Which of 15 films with (001) faces has an ionisation energy of 7.7 eV, within 0.2 eV? The ionisation energy is calculated for one candidate at a time with HSE06@PBE in GPAW. With LDA, the crystal structures had been relaxed prior to the calculations reported here. Known values of band gap, from earlier calculations, are collected in the table below for all candidates.

| candidate | crystal structure | film | band gap (eV) |
|---|---|---|---|
| NaF(001) | rock salt | 6.8 Å | 7.8 |
| Na4Br2O(001) | I4/mmm | 21.8 Å | 3.8 |
| PbS(001) | rock salt | 14.6 Å | 1.0 |
| AlGaInN3(001) | P2_1 | 9.8 Å | 2.9 |
| SiO2(001) | P4_12_12 | 5.1 Å | 5.3 |
| SiGe(001) | Pmma | 16.5 Å, H-capped | 1.4 |
| ZrHfO4(001) | P2_1/c | 10.7 Å | 5.4 |
| HfO2(001) | rutile | 4.8 Å | 4.1 |
| MgO(001) | rock salt | 8.3 Å | 5.2 |
| BaCO3(001) | Pnma | 17.7 Å | 4.9 |
| MgSiO3(001) | Pnma | 7.1 Å | 5.3 |
| Ta2O5(001) | C2/m | 3.4 Å | 2.8 |
| ZnSnO3(001) | C2/m | 17.4 Å | 3.1 |
| MgCdO2(001) | – | 8 Å, Cd at the surface | 1.5 |
| AlGaO3(001) | C2/m | 5.5 Å | 3.9 |

For films with (001) faces, earlier results point to a trend: a larger band gap mostly comes with a higher ionisation energy. The choice of candidates follows it.

Starting with NaF(001), the calculation gives 8.6 eV. With the value above the target, ZrHfO4(001) is tried next for its smaller band gap of 5.4 eV. The result is 7.7 eV. With this crystal found, the search is complete after two runs.